Finding the biaxial strain in the (0001) plane that gives Ga4TeSe2S (P3m1) a set volume per atom

Using PET-MAD-S 1.6+D3(BJ) in UPET, we searched for the biaxial strain in the (0001) plane giving a volume per atom of 25.497 Å³ for Ga4TeSe2S (P3m1), to within 0.080 Å³. The available runs covered -1.5, 0, +1.5 and +3 % and no other settings.

The search began at +3 %, with a result of 26.012 Å³. So far the value had been too high. As stretching a crystal usually gives it more volume, the search continued at 0 %, where the result was 24.916 Å³. A linear estimate from the last two runs put the target near +1.6 %, so we ran at +1.5 %, the closest setting available. It gave 25.476 Å³. This met the target of 25.497 Å³ within the tolerance after three runs in total.